Search among 10 films with (11-20) faces for a surface energy of 1.17 J/m² (tolerance 0.05 J/m²). Each candidate run separately, PBEsol in VASP. Candidates with their mean nearest-neighbour distance, as calculated before:

| candidate | crystal structure | film | mean nearest-neighbour distance (Å) |
|---|---|---|---|
| CdTe(11-20) | wurtzite | 13.8 Å | 2.78 |
| Ti2S2O(11-20) | P-6m2 | 6.7 Å | 2.15 |
| Y2CoAgBi2(11-20) | R3m | 4.6 Å | 2.62 |
| Al2Ni(11-20) | P-3m1 | 7.0 Å | 2.39 |
| PtRu(11-20) | WC type | 5.5 Å | 2.56 |
| Ag(11-20) | hcp | 5.7 Å | 2.75 |
| Ca2N(11-20) | R-3m | 5.3 Å | 2.23 |
| Al3AsP2(11-20) | P3m1 | 3.9 Å | 2.32 |
| RbGdS2(11-20) | R-3m | 4.1 Å | 2.77 |
| Sn3Te2Se(11-20) | P-3m1 | 8.7 Å | 2.87 |

Among films with (11-20) faces, those with a larger mean nearest-neighbour distance have mostly had a lower surface energy in earlier results, so the search uses mean nearest-neighbour distance as a guide. Began with CdTe(11-20), which gives 0.24 J/m². To bring the result up, Al2Ni(11-20) is calculated next, with a smaller mean nearest-neighbour distance of 2.39 Å. It gives 1.58 J/m². Linear estimate puts the mean nearest-neighbour distance at about 2.51 Å, so PtRu(11-20) (2.56 Å) is next. It gives 2.76 J/m². Against the heuristic: PtRu(11-20) is further from the target. Mean nearest-neighbour distance is not all that counts. Continuing. To bring the value down, we take RbGdS2(11-20), a crystal with a larger mean nearest-neighbour distance of 2.77 Å. The result is 0.52 J/m². From the last two results, linearly, target at mean nearest-neighbour distance ≈ 2.71 Å. Ag(11-20) comes closest with 2.75 Å and gives 1.18 J/m². That meets the target of 1.17 J/m², so this crystal is the one looked for. Stopped after five runs.